## Candidates from crystals of space group P4/mmm for a required maximum zone-centre phonon frequency without LO shift

Search over 12 crystals of space group P4/mmm for a maximum zone-centre phonon frequency without LO shift of 620 cm⁻¹, to within 20 cm⁻¹. Calculations: PBE in CP2K 2026.2, one crystal at a time. Previously calculated volume per atom per candidate:

```
candidate,volume per atom (Å³)
Al2NiCu,12.726
CoRuSi2,11.762
TiGa2Ag,16.402
Al2PtRh,14.163
Ba2TiTaO6,13.668
LiInSe,25.977
K2NbSbO6,13.355
Al2CuIr,13.553
LaSc2S4Br,29.720
Pb2TeSe,33.252
Ge4Se3S,22.238
TiTaC2,10.672
```

Earlier results for crystals of space group P4/mmm show that those with a larger volume per atom mostly have a lower maximum zone-centre phonon frequency without LO shift. Used this to choose the next candidate. Started with Al2CuIr. Its maximum zone-centre phonon frequency without LO shift comes out at 379 cm⁻¹. Since the last result is too low, tried CoRuSi2 (a smaller volume per atom, 11.762 Å³) and got 447 cm⁻¹. Going to a smaller volume per atom because the value is too low: TiTaC2, volume per atom 10.672 Å³, result 622 cm⁻¹. This crystal meets the target of 620 cm⁻¹. Search ended after three runs.